We determine, with r2SCAN in the unnamed code, the share of I replaced by Br at which ThPbI6 (P-31c) attains an electronic permittivity of 4.26 to within 0.05. The accessible settings are restricted to 0, 16.7, 66.7, 91.7 and 100 %.

The run at 100 % returns 3.95. The opening run at an extreme setting came out too low, which leaves settings on one side only. At 66.7 %, the value is 4.25. The result lies within tolerance, so the search stops after two runs.